The aim was to find, among 12 crystals that contain oxygen, one whose density is 6.49 g/cm³ to within 0.20 g/cm³. I used CHGNet 0.3.0 in the chgnet package and calculated one candidate at a time. For all candidates, the mean atomic mass was known beforehand. It is listed here.

```json
[
  {"candidate": "SiGeO4", "structure": "P-42_1m", "mean atomic mass (u)": 27.5},
  {"candidate": "CaCdCo4O8", "structure": "F-43m", "mean atomic mass (u)": 36.9},
  {"candidate": "Cr3NiO6", "structure": "R3", "mean atomic mass (u)": 31.1},
  {"candidate": "IrO2", "structure": "rutile", "mean atomic mass (u)": 74.7},
  {"candidate": "ZnFe4GeO8", "structure": "F-43m", "mean atomic mass (u)": 35.0},
  {"candidate": "LaSc2BiO6", "structure": "R32", "mean atomic mass (u)": 53.4},
  {"candidate": "HfNiO3", "structure": "R-3", "mean atomic mass (u)": 57.0},
  {"candidate": "AlPO4", "structure": "P-42_1m", "mean atomic mass (u)": 20.3},
  {"candidate": "Sr2LaTaO6", "structure": "P4/mmm", "mean atomic mass (u)": 59.1},
  {"candidate": "Hf6O", "structure": "P-31m", "mean atomic mass (u)": 155.3},
  {"candidate": "BaSc2HfO6", "structure": "P4/mmm", "mean atomic mass (u)": 50.2},
  {"candidate": "Ba2HfTiO6", "structure": "Fm-3m", "mean atomic mass (u)": 59.7}
]
```

I relied on a trend seen in earlier results for crystals that contain oxygen: where the mean atomic mass is higher, the density is mostly higher as well. The first candidate is Cr3NiO6, and its density comes out as 5.11 g/cm³. Too low, so I looked for a higher mean atomic mass and took BaSc2HfO6 (50.2 u). The result is 6.41 g/cm³. So this is the crystal that the search was meant to find, reached after two runs.